This search looks for the biaxial strain in the (10-10) plane at which the density of Ga2InSbAs2 (P3m1) comes to 5.566 g/cm³, within 0.010 g/cm³. Each run uses LDA in VASP. Only the values -1, 0, +1 and +2 % can be sampled in the calculations.

A first run at 0 % yields 5.636 g/cm³. The value so far is too high. We know that stretching a crystal usually lowers its density. The next run therefore used +1 %. It gave 5.563 g/cm³. This value is close enough to the target. The search is complete after two runs.